# Identification of a crystal with a prescribed elastic constant C44 among crystals that contain aluminium

The task is to identify which of 15 crystals that contain aluminium has an elastic constant C44 of 86.0 GPa within 3.0 GPa. Candidates are calculated one after another with MACE-MPA-0+D3(BJ), using MACE 0.3.16. Values of mean nearest-neighbour distance from earlier calculations are given below for all candidates.

```
candidate           mean nearest-neighbour distance (Å)
Al2SbP (R3m)                                      2.426
ScAlB2N4 (P-42m)                                  1.728
AlIn2AsP2 (P3m1)                                  2.495
NaAlSe2 (I-42d)                                   2.510
AlGaIn3N5 (R3m)                                   2.006
AlAgPt3O8 (R3m)                                   2.023
Al7Sb3As4 (R3m)                                   2.500
LaYAl2O6 (P-3m1)                                  1.950
YAlO3 (R32)                                       2.014
LuScAl2O6 (R3)                                    1.925
Sc2AlGaO6 (R-3)                                   1.939
AlCd2CuTe4 (I-42m)                                2.663
AlBN2 (P3m1)                                      1.629
AlFeBi2O6 (R3)                                    2.021
LuAlGa2O6 (R3)                                    1.938
```

In earlier results for crystals that contain aluminium, the mean nearest-neighbour distance and the elastic constant C44 mostly change in opposite directions. This relation, limited to crystals that contain aluminium, served as a guide in the search. The calculation for AlAgPt3O8, chosen as the first candidate, gives 4.6 GPa. A crystal with a smaller mean nearest-neighbour distance is required because the result lies below the target. AlBN2, with a mean nearest-neighbour distance of 1.629 Å, is calculated next and gives 101.7 GPa. From a linear estimate, a mean nearest-neighbour distance of about 1.693 Å is expected to give the target. The calculation is therefore performed for ScAlB2N4 (1.728 Å), the closest remaining candidate, giving 84.4 GPa. As this value lies within the tolerance of the target, the search among the crystals was concluded with this candidate.